Using LDA in CP2K 2026.2, we looked for the thickness of a film with (001) faces at which the band gap of LaBiO4 (C2/c) comes to 0.793 eV, allowing a deviation of 0.003 eV. All structures were relaxed with HSE06 before these calculations. Calculations are available only at 4.1, 6.2, 8.3 and 10.3 Å, so the answer is limited to these settings.

We started at 4.1 Å, which gives 1.139 eV. With the first run at an extreme setting giving too high a value, there was only one way to go, and 8.3 Å was run next, giving 0.794 eV. This is within the tolerance, which ends the search after two runs.